Finding a crystal with a set refractive index among crystals that contain silicon

To find the crystal among 8 crystals that contain silicon whose refractive index is 1.97, within 0.01, the candidates were calculated one by one with VASP at the PBEsol level. For each of the candidates, the band gap had already been calculated previously, and the values are listed below.

| candidate | structure | band gap (eV) |
|---|---|---|
| TiSi3O8 | C2/m | 1.71 |
| TiSiO4 | P2_1/c | 1.45 |
| MgSiO3 | R32 | 5.02 |
| HfSi2GeO8 | P-1 | 2.72 |
| ZrSiO4 | Pmmm | 1.44 |
| HfSiO4 | I-4m2 | 4.05 |
| ZnSiO3 | Pnma | 3.73 |
| SiO2 | Pbcn | 5.59 |

Previous results for crystals that contain silicon reveal a tendency for a larger band gap to accompany a lower refractive index, and the candidates were chosen with this in mind.

I started with SiO2, and its refractive index comes out as 1.88. The result is too low, which points to a smaller band gap. The next candidate is therefore HfSiO4, with a band gap of 4.05 eV, and it gives 1.97. This is close enough to the target of 1.97, so this crystal is the one that was sought, found after two runs.